# Locating the biaxial strain in the (11-20) plane at which BaSrO2 (R-3m) attains a target minimum direct gap

This study identifies, by calculation, the biaxial strain in the (11-20) plane required for the minimum direct gap of BaSrO2 (R-3m) to equal 2.430 eV within 0.020 eV. All runs use PBEsol as implemented in FLEUR MaX-R8.1. Runs are available exclusively at -3.6, -2.4, -1.2 and 0 %, and no intermediate settings were examined.

An initial run at 0 % yields 2.515 eV. With the extreme setting yielding an excessive value in the first run, the remaining candidates all lie on a single side. The subsequent calculation at -2.4 % returns 2.327 eV. A linear estimate from the two latest runs gives approximately -1.1 %. Running at the nearest available setting, -1.2 %, yields 2.441 eV. The result agrees with 2.430 eV to within the tolerance, so the search ends here, after three runs in total.

All calculations are summarised in the following table, in chronological order.

```
strain (%)  minimum direct gap (eV)
0                             2.515
-2.4                          2.327
-1.2                          2.441
```